## Finding the thickness of a film with (11-20) faces at which CoAg (R-3m) reaches a given mean nearest-neighbour distance

The mean nearest-neighbour distance of CoAg (R-3m) depends on the thickness of a film with (11-20) faces. We seek the setting that gives 2.5251 Å, within 0.0030 Å, using calculations with PBE in VASP. The search is restricted to the settings at which runs can be performed, namely 5.4, 6.8, 8.1 and 9.5 Å.

We begin at 5.4 Å, which yields 2.4645 Å. The first run was placed at one end of the range of settings, and its result came out too low. Only settings on one side are left to try, so the search moves to 8.1 Å, which gives 2.5056 Å. The last step went in the right direction but not far enough, so we go further, to 9.5 Å. This gives 2.5262 Å. The result is within the tolerance, so the target of 2.5251 Å is met and no further runs are needed.